The aim is to find, among 9 crystals that contain magnesium, a crystal whose band gap is 1.5 eV to within 0.1 eV. Candidates were calculated one after another using LAK in VASP. The geometries were taken from an earlier relaxation performed with PBEsol. Each candidate is listed below together with its known mean atomic mass.

```json
[
  {"candidate": "Mg2Zn3O5", "structure": "R3m", "mean atomic mass (u)": 32},
  {"candidate": "Mg3As2", "structure": "P-3m1", "mean atomic mass (u)": 45},
  {"candidate": "MgSiO3", "structure": "Cm", "mean atomic mass (u)": 20},
  {"candidate": "Mg3Cu3P4", "structure": "P-43m", "mean atomic mass (u)": 39},
  {"candidate": "Mg2SiO4", "structure": "Imma", "mean atomic mass (u)": 20},
  {"candidate": "NaMgPt4", "structure": "P-6", "mean atomic mass (u)": 138},
  {"candidate": "Mg5Hg", "structure": "P2/m", "mean atomic mass (u)": 54},
  {"candidate": "Mg2ZnCuO4", "structure": "Pmmm", "mean atomic mass (u)": 30},
  {"candidate": "MgCdO2", "structure": "P4/mmm", "mean atomic mass (u)": 42}
]
```

Within crystals that contain magnesium, the mean atomic mass and the band gap have mostly moved in opposite directions in earlier results, those with a higher mean atomic mass having a smaller band gap. The next candidate is chosen accordingly. Starting with Mg2SiO4, the result is 5.7 eV. The value lies above the target. Mg5Hg, whose mean atomic mass is higher at 54 u, is therefore calculated next and gives 0.0 eV. The last two results define a straight line. It reaches the target at a mean atomic mass of about 45 u. Among those left, Mg3As2 is closest, at 45 u, and gives 1.5 eV. Since the value is within the tolerance, this crystal is identified as the one sought, and no further candidates need to be examined.